### Determination of the pressure that yields a prescribed mean nearest-neighbour distance in Mg2GeSnO6 (R3)

For Mg2GeSnO6 (R3), the pressure giving a mean nearest-neighbour distance of 1.9539 Å within 0.0010 Å is searched for, using PBEsol as implemented in the unnamed plane-wave code. The settings considered here are restricted to 0, 2, 4 and 8 GPa.

Starting at 0 GPa, the calculation gives 1.9570 Å. It is known that pressure usually brings the atoms closer together. With the current value too high, the calculation was therefore repeated at 4 GPa, which yielded 1.9445 Å. The target is bracketed by 0 GPa and 4 GPa. At 2 GPa, which lies in between, 1.9506 Å is obtained. The search therefore ends without a suitable setting. Although 1.9539 Å is bracketed by the results for 0 GPa and 2 GPa, neither is close enough. 0 GPa comes nearest, giving 1.9570 Å. By linear interpolation, the target would be reached at about 1.0 GPa.

The calculations are summarised below in the order of their execution.

```
pressure (GPa)	mean nearest-neighbour distance (Å)
0	1.9570
4	1.9445
2	1.9506
```